At which biaxial strain in the (111) plane does the minimum direct gap of PbS (rock salt) come to 0.73 eV, within 0.01 eV? Calculations with r2SCAN, carried out in VASP, are used to answer this. The settings for which runs can be made are limited to -1.5, 0, +1.5 and +3 %. Values between or beyond these cannot be calculated.

The search begins at 0 %, where the result is 0.70 eV. This value is too low. Since a single run does not show in which direction to move, a second run is made at -1.5 %. It gives 0.62 eV. The last step took the result further from the target, so the search turns to +3 %, on the other side. It gives 0.73 eV. This result is acceptable within the tolerance, which ends the search.